## SiGeO4 (Cmmm): adjusting the strain along [001] under uniaxial stress to match a given mean nearest-neighbour distance

We want the strain along [001] under uniaxial stress that brings the mean nearest-neighbour distance of SiGeO4 (Cmmm) to 1.8084 Å, with a tolerance of 0.0005 Å. To find it, we run calculations with PBEsol in GPAW at several settings. Only the settings -2, -1, 0, +1 and +2 % are open to us, so we work with these.

At 0 %, the first calculation gives 1.8155 Å. The current value is too high, and stretching a crystal usually moves its atoms apart. Both together point to -1 % as the next setting. Running it gives 1.8119 Å.

Using a linear estimate through the last two points gives about -2.0 %. The nearest setting is -2 %, and there the value is 1.8084 Å. That is within the tolerance of the target, so no further runs are needed.